This section finds the share of Mg replaced by Zn giving MgO (Pm-3n) a lattice parameter a of 5.5900 Å, within 0.0010 Å, using PBE+D3(BJ) calculations in VASP 6.6.1. Runs exist for 0, 16.7, 66.7, 83.3 and 100 % only. Other settings are not covered.

Run 1: 83.3 %, result 5.6271 Å. Above target, direction unknown. Next run at 16.7 %: 5.5926 Å. The last step moved in the right direction but not far enough. The next run, at 0 %, gives 5.5855 Å. Result: no setting within the tolerance. Neighbouring settings 0 % and 16.7 % give values on either side of 5.5900 Å. The nearer one is 16.7 %, at 5.5926 Å. Interpolating linearly, 5.5900 Å would be reached at about 11 %.

Table of runs, in the order performed:

| share replaced (%) | a (Å) |
|---|---|
| 83.3 | 5.6271 |
| 16.7 | 5.5926 |
| 0 | 5.5855 |